## Screening crystals of space group Pm-3 for a target mean nearest-neighbour distance

The aim is to find which of 9 crystals of space group Pm-3 has a mean nearest-neighbour distance of 2.60 Å, within 0.01 Å. The mean nearest-neighbour distance is calculated with LDA in GPAW 26.7.0, one candidate at a time. The mean atomic mass is already known for each candidate and is listed in the following table.

```
candidate,mean atomic mass (u)
Nb6AuPt,118.7
Nb6InCd,98.1
AlMo6Sn,90.2
IrW7,184.9
Mo6SiGe,84.6
AlMo6Si,78.8
AlMo6Ge,84.4
IrMo7,108.0
Nb6AlGa,81.8
```

Among crystals of space group Pm-3, a higher mean atomic mass has mostly gone together with a larger mean nearest-neighbour distance in earlier results, and the search uses this as a guide.

For Mo6SiGe, the first candidate, the result is 2.48 Å. Since the last result is too low, Nb6AuPt is chosen next for its higher mean atomic mass of 118.7 u. The calculation gives 2.60 Å. After two runs, the target is reached: Nb6AuPt gives 2.60 Å, close enough to 2.60 Å.